The aim is to find which of 11 crystals that contain calcium has a band gap of 2.20 eV, within 0.10 eV. The band gap is calculated for one candidate at a time with revPBE in GPAW. Geometries come from a prior relaxation with PBEsol.

The mean atomic mass is already known for every candidate and is listed below.

```
candidate   structure  mean atomic mass (u)
CaZrPd2Pb        Cmmm                   110
CaLiHfNbO6      F-43m                    41
CaZn2Cu3         Cmmm                    60
Ca2RuO4          Cmce                    35
KCaNbSnO6       F-43m                    39
CaZn5          P6/mmm                    61
CaH2           rutile                    14
BaCaZr2O6          Pm                    46
Ca2ZrHfO6      P4/mmm                    45
Ca2TiSnO6        P4mm                    34
CaCN2            R-3m                    20
```

The candidates are crystals that contain calcium. For such crystals that contain calcium, earlier results link a higher mean atomic mass with a smaller band gap in most cases. The choice relies on this link.

The first candidate is Ca2RuO4, with a band gap of 0.00 eV. The result is too low, so the next candidate has a lower mean atomic mass: CaCN2, at 20 u. It gives 3.95 eV. Fitting a straight line to the last two points gives a target mean atomic mass near 27 u. Ca2TiSnO6, with 34 u, is the nearest candidate left and gives 2.18 eV. With this result the target of 2.20 eV is met, and the search stops after three runs.